At what biaxial strain in the (001) plane does the in-plane stress of Ge5Pb (P2_1) come to -1.3 GPa (within 0.2 GPa)? To find out, we ran PBEsol calculations in Quantum ESPRESSO 7.5. The available settings are -2, -1, +1 and +2 %, and no others can be run.

The first result, at -2 %, is -2.5 GPa. Running -1 % next gives -1.2 GPa. The choice of side comes from the fact that more stretching needs more tensile stress, and the value before it was too low. That lands within the tolerance, so we are done after two runs. If we interpolate between the runs, the value would be exactly -1.3 GPa at about -1.08 %.